**A crystal with a chosen formation energy among crystals of space group Pmmm**

We look for a crystal among 11 crystals of space group Pmmm with a formation energy of -0.50 eV/atom. A result within 0.05 eV/atom counts. Each candidate is calculated on its own with PBEsol in VASP. The mean atomic mass of each candidate is already known. It is listed below.

| candidate | mean atomic mass (u) |
|---|---|
| ZrTiO4 | 33.8 |
| Ti2TaNbB8 | 38.0 |
| InCuAgPt | 120.3 |
| Sn2Pb2TeSe2S | 121.2 |
| CoNiIrW | 123.4 |
| Si3SnS8 | 38.3 |
| MnFe2Ni2Pt3 | 108.7 |
| Pb2TeS | 143.5 |
| AlCoNiPt | 84.9 |
| Nb4CO3 | 54.0 |
| TaRu2W | 141.7 |

The choice was guided by earlier results for crystals of space group Pmmm. In that group, those with a higher mean atomic mass mostly have a higher formation energy. The first candidate is CoNiIrW. Its formation energy comes out as -0.12 eV/atom. That value is too high. We move to a lower mean atomic mass and take MnFe2Ni2Pt3, whose mean atomic mass is 108.7 u. The result is -0.14 eV/atom. This is too high. So we pick a crystal with a lower mean atomic mass: AlCoNiPt, with 84.9 u. It gives -0.47 eV/atom. The value is close enough to -0.50 eV/atom. This crystal is the answer.